This search goes through 13 crystals of space group P6/mmm to find one whose mean nearest-neighbour distance is 2.565 Å, within 0.020 Å. Candidates are run one at a time with LDA in VASP 6.6.1. We already have the mean atomic mass for all candidates, as listed here.

| candidate | mean atomic mass (u) |
|---|---|
| In2Ni3Au | 100 |
| K2Zn3TeN2 | 54 |
| BaPd5 | 112 |
| YGe2 | 78 |
| Cs2Zn3N2O | 63 |
| LaRu3Ge2 | 98 |
| Ta | 181 |
| CoPb | 133 |
| HfBe5 | 37 |
| AlNi | 43 |
| InNi | 87 |
| SrGa2 | 76 |
| TaP2 | 81 |

Earlier results for crystals of space group P6/mmm show that those with a higher mean atomic mass mostly have a larger mean nearest-neighbour distance. This guides which candidate to try next. Our first calculation, for LaRu3Ge2, gives a mean nearest-neighbour distance of 2.599 Å. That is too high, so the next candidate has a lower mean atomic mass: InNi, with 87 u. It gives 2.579 Å. That settles it after two runs: this crystal is the one we were looking for.